Using rSCAN in VASP, I compute the minimum direct gap of one candidate after another among 12 crystals that contain sulfur until one is at 1.70 eV to within 0.08 eV. Geometries: relaxed earlier with r2SCAN, then kept fixed for these calculations. I list the known mean atomic mass of every candidate here:

| candidate | structure | mean atomic mass (u) |
|---|---|---|
| K4HfCS6 | Imm2 | 44.9 |
| Zn3CdTe2S2 | Cmm2 | 78.5 |
| Cu2ZnSnS4 | I-42m | 54.9 |
| MoSnS4 | I-4 | 57.1 |
| NaYS2 | R-3m | 44.0 |
| FeS2 | Pnnm | 40.0 |
| ZrSnS4 | Imma | 56.4 |
| TiSnS4 | I-4 | 49.1 |
| Cd5HgSeS5 | P31m | 83.5 |
| Mg3Zn2Cd3S8 | Pm | 49.8 |
| K5NaS3 | P-62m | 35.0 |
| ZnCd5SeS5 | P31m | 72.2 |

Earlier results for crystals that contain sulfur show that those with a higher mean atomic mass mostly have a smaller minimum direct gap. I use this to choose the next candidate. Starting with Zn3CdTe2S2, I get a minimum direct gap of 1.13 eV. The result is below the target, so I picked MoSnS4, with a lower mean atomic mass of 57.1 u. Result: 0.27 eV. Against the rule of thumb, MoSnS4 took the result further from the target, which shows the mean atomic mass is not all that matters. To bring the value up I chose FeS2, whose mean atomic mass of 40.0 u is lower. Its result is 1.65 eV. That matches 1.70 eV within tolerance, so I have my crystal.